Which of 14 crystals that contain sodium has a formation energy of -0.717 eV/atom, within 0.090 eV/atom? I calculate the formation energy with PBEsol in Quantum ESPRESSO, one candidate at a time.

The table gives the volume per atom of each candidate, taken from earlier calculations.

| candidate | structure | volume per atom (Å³) |
|---|---|---|
| NaInF2 | R-3m | 15.154 |
| NaZnHCl2 | Pmmm | 16.767 |
| NaCoF3 | Cmcm | 11.165 |
| K3NaI4 | Pm-3m | 40.460 |
| NaB | P6_3/mmc | 14.972 |
| NaTaO2 | P6_3/mmc | 10.827 |
| NaIBr2O2 | Cmcm | 26.048 |
| NaCuO2 | Cmcm | 13.111 |
| NaTi2O4 | spinel | 11.426 |
| NaNb2BiO6 | Fm-3m | 12.720 |
| NaPb5 | P-42_1m | 32.371 |
| NaHO | Pbcm | 9.604 |
| Na6S5O | P3 | 21.483 |
| Na2MgSeS | I2_12_12_1 | 26.191 |

For crystals that contain sodium, a larger volume per atom has mostly gone with a higher formation energy in earlier results, and this guided my choice.

Starting with Na6S5O, I obtain a formation energy of -0.891 eV/atom. The last result falls short, so I turn to NaIBr2O2, whose volume per atom of 26.048 Å³ is larger. This gives -0.744 eV/atom. So this crystal is the one I was looking for, found after two runs.